# A target surface energy among films that contain gallium

We search 14 films that contain gallium for a surface energy of 0.661 J/m² within 0.030 J/m², calculating each candidate separately with LDA in the unnamed code. Earlier calculations supply these values of the mean nearest-neighbour distance for the candidates:

```
candidate          crystal structure    film  mean nearest-neighbour distance (Å)
GaSb(110)                zinc blende   8.6 Å                               2.6081
GaIn3Te4(100)                  I-42m   8.2 Å                               2.8138
Al2GaInN4(100)                   I-4   4.5 Å                               1.7903
AlGaBiAs(11-20)                  R3m   8.4 Å                               2.5042
Ga2AsP(11-20)                    R3m   5.8 Å                               2.3443
GaInSbAs(11-20)                  R3m   8.5 Å                               2.5381
Ga3AsP2(11-20)                  P3m1   5.8 Å                               2.3347
Al2Ga2As3P(11-20)                R3m   9.8 Å                               2.3791
InGaZnO4(11-20)                  R3m   6.6 Å                               1.9123
Ga5AsP2N2(11-20)                 R3m   5.4 Å                               2.0712
GaCuO2(10-10)               P6_3/mmc  10.2 Å                               1.8428
Al7Ga(11-20)                    R-3m   4.1 Å                               2.8116
Ga2In3As2P3(010)                Imm2   4.0 Å                               2.3925
Ga2O3(001)                      C2/m   5.6 Å                               1.8123
```

In earlier results, films that contain gallium whose mean nearest-neighbour distance is larger mostly show a surface energy that is lower. The choice of candidates relies on this.

We start with GaInSbAs(11-20), whose surface energy comes out as 0.456 J/m². To raise the value, the next candidate is Al2Ga2As3P(11-20), with a smaller mean nearest-neighbour distance of 2.3791 Å. It gives 0.889 J/m². A straight line through the last two results puts the target at a mean nearest-neighbour distance of about 2.4628 Å. Among the remaining candidates, AlGaBiAs(11-20) comes nearest (2.5042 Å), and it gives 0.508 J/m². A linear estimate through the last two results gives a mean nearest-neighbour distance of about 2.4540 Å for the target. Ga2In3As2P3(010), at 2.3925 Å, comes closest among those left and yields 0.645 J/m². With this result inside the tolerance, the search is complete.